This section determines the biaxial strain in the (110) plane that brings the maximum zone-centre phonon frequency without LO shift of Cs2AgSbCl6 (Fm-3m) to 262 cm⁻¹ within 1 cm⁻¹. The calculations use PBEsol in VASP. The setting must come from the list -1, 0, +1 and +2 %, as these are the only values at which a run is possible.

A first calculation at 0 % returns 269 cm⁻¹. The value exceeds the target, and one point alone gives no direction. We therefore run at −1 % and find 274 cm⁻¹. From a linear estimate through the last two points, the target lies at about +1.4 %. At +1 %, the closest available setting, the calculation gives 265 cm⁻¹. The last two runs, joined by a straight line, point to roughly +1.7 %. We choose +2 %, the nearest available setting, and find 262 cm⁻¹. The result is close enough to the target of 262 cm⁻¹, so no further run is needed.